Here, PBEsol calculations in VASP locate the biaxial strain in the (010) plane that gives TiGe3O8 (C2/m) a density of 5.558 g/cm³ to within 0.010 g/cm³. Runs are possible at -1, 0, +1 and +2 % only.

A first run at 0 % returns 5.629 g/cm³. The value so far is too high. Since stretching a crystal usually lowers its density, the search moves to +2 %, which gives 5.477 g/cm³. A straight line through the two latest results meets the target near +0.9 %. The closest available setting is +1 %, which gives 5.553 g/cm³. This lies within the tolerance, so the search stops here.